Effect of number of layers on the ionisation energy of InCuTe2 (P-4m2)

Calculations with PBE+D3(BJ) in Quantum ESPRESSO were run to find the number of layers that brings the ionisation energy of InCuTe2 (P-4m2) to 4.56 eV, within 0.01 eV. For this search, the permitted settings are 1, 2, 3 and 5 layers and no others.

A first run at 5 layers results in 4.26 eV. A value that is too low, from a first run at an extreme setting, leaves settings on one side only. Next in line was 2 layers, which gave 4.40 eV. Right direction, not far enough. Going further, to 1 layer, gives 4.56 eV. This lies within the tolerance, and the search ends here.